Finding the biaxial strain in the (0001) plane at which AlB5N6 (R32) reaches a target in-plane stress

For AlB5N6 (R32), we look for the biaxial strain in the (0001) plane that gives an in-plane stress of 10.165 GPa within 2.000 GPa. Each run is a calculation with PBE+D3(BJ) in VASP. Runs are available at -2, -1, +1 and +2 % and at no other settings.

A first calculation is made at +2 %. The result is 18.111 GPa.

The value obtained so far is too high. Since more stretching needs more tensile stress, the next run uses +1 %, which gives 9.534 GPa.

The target of 10.165 GPa is reached at +1 %, with 9.534 GPa, after two runs in total.

By interpolation, the setting giving exactly 10.165 GPa is about +1.07 %.